The question is at which pressure the minimum direct gap of ZrTiO4 (R-3m) reaches 1.84 eV, within 0.01 eV. I answered it with calculations using PBEsol in VASP 6.6.1. Keep in mind that calculations could only be done for 0, 5, 10 and 20 GPa.

The first run, at 0 GPa, gives 1.80 eV. With the first run at the end of the range already too low, the search could only move one way. Running 10 GPa gave 1.87 eV. Linearly, the last two runs point to about 5.7 GPa. I used 5 GPa, the nearest setting, and got 1.84 eV. With 1.84 eV, the run at 5 GPa meets the target, and the search ends after three runs.

For reference, this table lists every run from the steps above, in order.

```
pressure (GPa)  minimum direct gap (eV)
0                                  1.80
10                                 1.87
5                                  1.84
```